Finding the share of Co replaced by Pt that gives Co (fcc) the wanted mean nearest-neighbour distance

Question: at which share of Co replaced by Pt does Co (fcc) reach a mean nearest-neighbour distance of 2.747 Å, to within 0.008 Å? The answer comes from MEAM calculations run in LAMMPS. Runs exist for 0, 12.5, 50, 87.5 and 100 % and for no other settings.

We start at 100 %, which gives 2.770 Å. An extreme setting was tried first. The value there is too high. Only one direction is left open. Setting 87.5 % is run next. It yields 2.750 Å. This is close enough to the target of 2.747 Å, and the search ends after two runs.